For Si3GeO8 (Pmmm), we looked for the biaxial strain in the (001) plane at which the minimum direct gap was 6.2 eV, give or take 0.1 eV. We ran GLLB-SC in GPAW 26.7.0 at one setting after another. We did not relax the structures in this step. They had already been relaxed with PBEsol. We restricted ourselves to 0, +0.8, +1.6 and +2.4 %, because no calculations could be carried out at any other setting.

The first run, at 0 %, gave 6.5 eV. We had started at one end of the range, and the result there was already too high. Because no setting lay further out on that side, the search could only continue in the other direction. The next run used +1.6 % and returned 6.0 eV.

We drew a straight line through the last two results. It crossed the target at about +0.96 %, so we ran the nearest available setting, +0.8 %, and got 6.2 eV. Since this was close enough to the target of 6.2 eV, no further runs were needed.